The task is to find the pressure at which Ba2HfO4 (I4/mmm) has a lattice parameter a of 4.146 Å, to within 0.006 Å. The answer is sought through PBE calculations in VASP 6.6.1. The available runs are limited to the settings 0, 4, 8 and 12 GPa.

Starting at 0 GPa, one obtains 4.193 Å.

It is known that pressure usually shortens the lattice parameters. With the current value too high, the appropriate next setting is therefore 4 GPa, giving 4.149 Å.

That result lies within the tolerance, and the search is complete.